We want the pressure at which the density of TiB2 (P6/mmm) comes to 4.700 g/cm³, give or take 0.010 g/cm³, and we are finding it with PBE in VASP 6.6.1. We can carry out the calculations at 0, 4, 8, 12 and 16 GPa, and at no other settings.

First up is the run at 4 GPa, which gives 4.563 g/cm³. Our current value is too low, and pressure raises the density. That tells us which side to search, so the next setting was 12 GPa, giving 4.695 g/cm³. We are now within the tolerance of the target, so no further runs are needed. In total the search took two runs.